## Which biaxial strain in the (001) plane gives MgTe3 (P-42_1m) the band gap we want?

At which biaxial strain in the (001) plane does the band gap of MgTe3 (P-42_1m) reach 0.44 eV, within 0.01 eV? I answer this with PBEsol calculations in the unnamed code. Runs are available at -3, -2, -1 and 0 % and at no other setting.

I start at -3 % and get 0.30 eV.

My first run already used a setting at one end of the range, and its value came out too low. That leaves only settings on one side, so I try -2 % next. It gives 0.36 eV.

According to a linear estimate from the last two runs, about -0.7 % should hit the target. The nearest available choice is -1 %. It yields 0.41 eV.

Drawing a straight line through the last two results, I expect the target near -0.4 %. I run the closest available setting, 0 %, and get 0.44 eV.

That is within the tolerance, which ends the search.